## Which of the crystals that contain oxygen comes closest to the wanted mean nearest-neighbour distance

Candidates from a set of 16 crystals that contain oxygen are calculated in turn, with PET-OMat-S in UPET, until one has a mean nearest-neighbour distance within 0.0200 Å of 1.7659 Å. The table gives the known mean atomic mass for every candidate.

<table>
<tr><th>candidate</th><th>mean atomic mass (u)</th></tr>
<tr><td>Ba2CaTeO6 (Fm-3m)</td><td>54</td></tr>
<tr><td>GaInCuO4 (R3m)</td><td>45</td></tr>
<tr><td>Pt3TeO6 (R3)</td><td>81</td></tr>
<tr><td>CsFeMo2O8 (P-3m1)</td><td>42</td></tr>
<tr><td>VWO4 (P2_1/c)</td><td>50</td></tr>
<tr><td>Ba2NbFeO6 (Pmm2)</td><td>52</td></tr>
<tr><td>CaZn3Cd2O6 (P3m1)</td><td>46</td></tr>
<tr><td>MgSO4 (I-4)</td><td>20</td></tr>
<tr><td>LuCrFeO4 (R3m)</td><td>50</td></tr>
<tr><td>NbCoMo2O10 (P4mm)</td><td>36</td></tr>
<tr><td>YGaIn2O6 (P-6m2)</td><td>48</td></tr>
<tr><td>Li4Co3NiO8 (R-3m)</td><td>24</td></tr>
<tr><td>Zr2HfGeO8 (P-4m2)</td><td>47</td></tr>
<tr><td>Ca2Cr2O5 (Pbam)</td><td>29</td></tr>
<tr><td>NdCoO3 (cubic perovskite)</td><td>50</td></tr>
<tr><td>Sb3O7F (Cmmm)</td><td>45</td></tr>
</table>

In earlier results for crystals that contain oxygen, the mean atomic mass and the mean nearest-neighbour distance mostly rise together: a higher mean atomic mass comes with a larger mean nearest-neighbour distance. The search uses this. The calculation for NdCoO3, the first candidate, yields 2.0516 Å. The value lies above the target. Next comes MgSO4, which has a lower mean atomic mass, namely 20 u, and gives 1.5601 Å. A straight line through the last two results puts the target at a mean atomic mass of about 33 u. Of the remaining candidates, NbCoMo2O10 is nearest, with 36 u. It gives 1.7701 Å. This crystal is the one sought, and the search ends.